At which strain along [100] under uniaxial stress does the Fermi velocity of W3Mo (P2/m) hit 7.345 ×10⁵ m/s, within 0.004 ×10⁵ m/s? We find out by running PBEsol calculations in VASP 6.6.1. For this study, runs are limited to -1.5, -0.75, 0, +0.75 and +1.5 %, with nothing in between.

First up is -1.5 %, giving 7.321 ×10⁵ m/s. The starting run used an end-of-range setting, and the result undershot. Only one side is left to try, so 0 % comes next, with a result of 7.372 ×10⁵ m/s. The straight line through the two most recent runs hits the target around -0.79 %. At -0.75 %, the nearest available setting, we get 7.345 ×10⁵ m/s. That is inside the tolerance, so the search stops here after three runs.